## Tuning the mean nearest-neighbour distance of Ag5Ge2 (R-3m) through the biaxial strain in the (10-10) plane

The question is at what biaxial strain in the (10-10) plane the mean nearest-neighbour distance of Ag5Ge2 (R-3m) equals 2.7159 Å, give or take 0.0010 Å. Each run is a PET-OMat-S calculation in UPET. Keep in mind that runs are restricted to -1, -0.5, 0, +0.5 and +1 %.

At −0.5 %, the result is 2.7051 Å. The value so far is too low. Since stretching a crystal usually moves its atoms apart, the next setting to try is +0.5 %. It gives 2.7163 Å. Good enough. The search is finished.